Finding the pressure at which NaLaTi2O6 (I-42m) has a given lattice parameter c

We want the lattice parameter c of NaLaTi2O6 (I-42m) to be 7.849 Å, within 0.004 Å. The question is which pressure gives this. Calculations with MACE-MPA-0 in MACE answer it. Calculations are available only at 0, 2, 4 and 8 GPa.

First, a run at 0 GPa. This gives 7.873 Å. We have a value that is too high. It is known that pressure usually shortens the lattice parameters. This points to 2 GPa as the next setting. That run gives 7.849 Å. This is within the tolerance, so the search ends.